## Screening crystals that contain selenium for a target band gap

The 10 crystals that contain selenium are searched for a band gap of 0.449 eV, within 0.100 eV, by calculating one candidate at a time with PBEsol+D3(BJ) in GPAW. The crystal structures were relaxed beforehand with PBEsol. Already known for all candidates is the mean atomic mass:

```
candidate    structure  mean atomic mass (u)
MgZn8CdSe10         Pm                 72.47
CaSeO4          I4_1/a                 30.51
MgSiSeC            R3m                 35.84
Cd10TeSe8S          Cm                 95.78
Mg4Se3S          Pm-3m                 45.77
SiGeSnSe6           P2                 77.03
ZnBe3Se4         P-43m                 51.04
Mg10TeSe8S          Cm                 51.72
ZnCdSe2           P3m1                 83.93
GeSnSe2S2           C2                 68.90
```

For crystals that contain selenium, earlier results link a higher mean atomic mass mostly to a smaller band gap. The search uses this to choose candidates. The first candidate is MgZn8CdSe10, with a band gap of 1.157 eV. Too high. Next is ZnCdSe2, whose mean atomic mass is higher at 83.93 u, giving 0.638 eV. The last two results, joined by a straight line, reach the target at a mean atomic mass of about 88.10 u. Of the remaining crystals, Cd10TeSe8S with 95.78 u is closest. It gives 0.328 eV. Search ended without a match after three runs. From the results and the search rule, the wanted crystal should have a mean atomic mass between 83.93 u and 95.78 u, but no untried candidate falls in that range. Closest result: Cd10TeSe8S, at 0.328 eV.